### Finding the biaxial strain in the (001) plane that gives Al3InCd2O8 (Cm) a chosen band gap

The goal is the biaxial strain in the (001) plane at which Al3InCd2O8 (Cm) has a band gap of 1.149 eV, to within 0.010 eV. Each run uses PBEsol in GPAW. The choice of setting is limited to 0, +1.5, +3 and +4.5 %.

At 0 %, the result is 1.205 eV.

The result is too high, and the first run sat at the edge of the range. So only one direction is left. Running +1.5 % gives 1.150 eV. The target is 1.149 eV, and this result lies within the tolerance. We stop here.